Finding a crystal with a set quasiparticle mass enhancement among crystals of space group P4/mmm

Target: a quasiparticle mass enhancement of 1.56, within 0.04. Candidates: 12 crystals of space group P4/mmm. Each is calculated in turn with PBEsol+DMFT in w2dynamics 1.1.5 on the bands of Quantum ESPRESSO 7.5. Before these calculations, all structures were relaxed with r2SCAN. DMFT describes the paramagnet at 600 K.

The following table gives the maximum lasting d-shell moment of the candidates. These values come from earlier calculations.

```
candidate,max. lasting moment of a d shell (μB)
GaRh5P,0.12
TiAlCo2,0.30
SrCaRu2O6,1.05
Ca2Ti2O5,0.15
TiTaAl6,0.13
Ni6PtSn,0.36
ZnCo2Si,0.17
AlNi5As,0.02
RuPb2,0.23
HfAlCo2,0.30
HfVCo2,1.13
MnFe,0.66
```

Earlier results cover crystals of space group P4/mmm. Within this group, the quasiparticle mass enhancement is mostly larger when the maximum lasting d-shell moment is larger. This trend guides the next choice.

The search starts with Ni6PtSn. The calculated quasiparticle mass enhancement is 1.93. The last result is too high. A crystal with a smaller maximum lasting d-shell moment is next. This is AlNi5As, with a maximum lasting d-shell moment of 0.02 μB. It gives 1.34. A straight line through the last two results puts the target at a maximum lasting d-shell moment of about 0.15 μB. Among those left, Ca2Ti2O5 comes nearest, at 0.15 μB. It gives 1.26. Ca2Ti2O5 did not bring the result closer. The maximum lasting d-shell moment is only a rough guide. Since the value is too low, TiAlCo2 follows. Its maximum lasting d-shell moment of 0.30 μB is larger. The calculation gives 1.57. This is the crystal looked for. The search concludes.